The aim is to find the biaxial strain in the (0001) plane at which GaAlN2 (R3m) has a minimum direct gap of 3.129 eV to within 0.010 eV. Each run is an r2SCAN calculation in VASP 6.6.1. No settings other than -1.6, -0.8, 0, +0.8 and +1.6 % can be run.

The first run, at 0 %, gives 3.202 eV.

The value is too high, but a single point gives no direction. At +1.6 % the result is 3.056 eV.

A straight line through the last two results puts the target near +0.80 %. We run the nearest available setting, +0.8 %, and get 3.134 eV.

This meets the target within the tolerance, which ends the search.

The runs, in the order in which they were made:

| strain (%) | minimum direct gap (eV) |
|---|---|
| 0 | 3.202 |
| 1.6 | 3.056 |
| 0.8 | 3.134 |